### Matching a required maximum zone-centre phonon frequency without LO shift within crystals of three elements

I ask which of 11 crystals of three elements has a maximum zone-centre phonon frequency without LO shift of 1511.7 cm⁻¹, within 100.0 cm⁻¹, and calculate the maximum zone-centre phonon frequency without LO shift for one candidate at a time with HSE06+D3(BJ) in the unnamed plane-wave code.

For every candidate I already have the mean atomic mass, as the following table shows.

```
candidate        mean atomic mass (u)
SiGeS4 (I4_1/a)                  38.2
SiGeO4 (I4_1/a)                  27.5
CdH6C2 (P2_1/c)                  15.8
GaInS3 (Cmc2_1)                  56.1
H3C4S (P2_1/c)                   10.4
H3C4O (P2_1/c)                    8.4
H10C15O2 (P-1)                    8.2
H5C9Cl (P-1)                      9.9
CdHg3O4 (Pm)                     97.3
C4S3F4 (P-1)                     20.0
H9C14I (Pnma)                    12.7
```

Earlier results for crystals of three elements show that those with a higher mean atomic mass mostly have a lower maximum zone-centre phonon frequency without LO shift, and I use this to guide the choice.

For GaInS3, the first candidate, the result is 406.8 cm⁻¹.

That is too low, so I turn to a crystal with a lower mean atomic mass: SiGeS4, whose mean atomic mass is 38.2 u. It gives 614.3 cm⁻¹.

To bring the value up I take C4S3F4, whose mean atomic mass of 20.0 u is lower. It yields 1580.7 cm⁻¹.

The search is complete after three runs, since this is the crystal sought.